We seek the strain along [001] under uniaxial stress at which PbTiO3 (P4mm) attains a density of 7.092 g/cm³ to within 0.005 g/cm³, determining it through SevenNet-0 calculations in SevenNet. It should be kept in mind that the available settings are limited to -2.25, -1.5, -0.75 and 0 %.

At 0 %, the initial calculation yields 7.057 g/cm³. The result so far was too low, and since stretching a crystal usually lowers its density, the next run used -1.5 %, which gave 7.128 g/cm³. Drawing a straight line through the last two points suggests roughly -0.74 %, so the run is made at the nearest setting, -0.75 %, which yields 7.092 g/cm³. The result is therefore close enough to the target, and the search concluded after three runs.